Here we search for a maximum zone-centre phonon frequency without LO shift of 707 cm⁻¹, within 20 cm⁻¹, among 12 crystals of space group I-4m2. Candidates are calculated one at a time with LDA in CP2K.

Earlier calculations give the bulk modulus of each candidate, listed in the table below.

| candidate | bulk modulus (GPa) |
|---|---|
| GaIn2As2P | 66.87 |
| Si2Ge3Sn | 74.42 |
| Ga2InBi2P | 52.32 |
| Ge4Sn | 64.33 |
| AlIn2Sb2P | 56.41 |
| Si4GeSn | 81.67 |
| Hg5TeSe4 | 54.66 |
| Al5As2P3 | 82.80 |
| B3PN2 | 280.41 |
| Ge5Pb | 61.32 |
| GaIn2Sb2P | 56.12 |
| Ga2InAs2P | 72.37 |

Earlier results for crystals of space group I-4m2 show that those with a higher bulk modulus mostly have a higher maximum zone-centre phonon frequency without LO shift. We use this to guide the choice. We start with AlIn2Sb2P. Its maximum zone-centre phonon frequency without LO shift is 333 cm⁻¹. That is too low, so the next candidate should have a higher bulk modulus: Al5As2P3, with 82.80 GPa. It gives 468 cm⁻¹. We need a higher result, which points to a higher bulk modulus. B3PN2, with 280.41 GPa, gives 1056 cm⁻¹. The search ends here without a hit. The rule that guided it, combined with what we computed, points to a bulk modulus somewhere from 82.80 GPa to 280.41 GPa. There is no untried candidate in that interval, so we stop. For the record, the closest result was the one for Al5As2P3, at 468 cm⁻¹.